The aim is a volume per atom of 22.39 Å³ (within 0.50 Å³) among 15 crystals that contain selenium. PBEsol calculations in VASP treat one candidate at a time. Each candidate's mean atomic mass, available beforehand, is tabulated below.

| candidate | structure | mean atomic mass (u) |
|---|---|---|
| LiSe | P6_3/mmc | 43 |
| Be3CdSeS3 | P3m1 | 39 |
| Pt4Se3S | P-1 | 131 |
| Mg7ZnTe2Se6 | Amm2 | 60 |
| TiAg4Se4 | I-42m | 88 |
| SnPb2Te2Se | Imm2 | 145 |
| MgCd4SeS4 | R3m | 68 |
| Zn3HgSe4 | P3m1 | 89 |
| Cd6SeS5 | Cm | 76 |
| PbSe | P6_3/mmc | 143 |
| Ca2TeSe | P4/mmm | 72 |
| Hg7Se2S5 | I-4m2 | 123 |
| Mg6SeS5 | P-62m | 32 |
| Y2CdSe4 | spinel | 87 |
| Mg5TeSeS3 | R3m | 42 |

Among crystals that contain selenium, a higher mean atomic mass has mostly gone with a larger volume per atom in earlier results. The choice of candidates follows this trend.

1. For Be3CdSeS3, the first candidate, the calculated volume per atom is 17.21 Å³.
2. Since the value is too low, Ca2TeSe is tried next, having a higher mean atomic mass of 72 u. It yields 28.44 Å³.
3. From a straight line through the two latest points, the target lies near a mean atomic mass of 54 u. We calculate Mg7ZnTe2Se6, at 60 u, and obtain 27.26 Å³.
4. Since the value is too high, Mg5TeSeS3 is tried next, having a lower mean atomic mass of 42 u. It yields 25.17 Å³.

The search concluded without a match. Based on the results obtained and the rule guiding the selection, the desired crystal should have a mean atomic mass between 39 u and 42 u, yet none of the remaining untried candidates falls within this range. The closest computed value, 25.17 Å³, was found for Mg5TeSeS3.